The uniaxial stress of Ga3InSe2S2 (P3m1) should come to 2.7 GPa, within 0.3 GPa. The strain along [1-100] under uniaxial stress that achieves this is sought with r2SCAN+D4 in the unnamed plane-wave code. At -3, -1.5, +1.5 and +3 % a run is possible, and at no other setting.

At −1.5 %, the first result is −1.4 GPa.

The value so far is too low. Since more stretching needs more tensile stress, the next setting is +3 %. It gives 2.6 GPa. Close enough to 2.7 GPa. The search stops after two runs.